The biaxial strain in the (0001) plane giving NbS (NiAs type) a mean nearest-neighbour distance of 2.5280 Å (within 0.0010 Å) is sought. Each run uses r2SCAN in VASP 6.6.1. Runs are available only at 0, +1, +2 and +3 %.

At 0 %: 2.5224 Å.

The result is too low, and stretching a crystal usually moves its atoms apart. That points to +2 %, which was run next and gives 2.5353 Å.

Estimate by straight line: +0.9 %. Next run at +1 %: 2.5284 Å.

The result is close enough to 2.5280 Å. Search ends.

All runs described above, in the order they were made:

| strain (%) | mean nearest-neighbour distance (Å) |
|---|---|
| 0 | 2.5224 |
| 2 | 2.5353 |
| 1 | 2.5284 |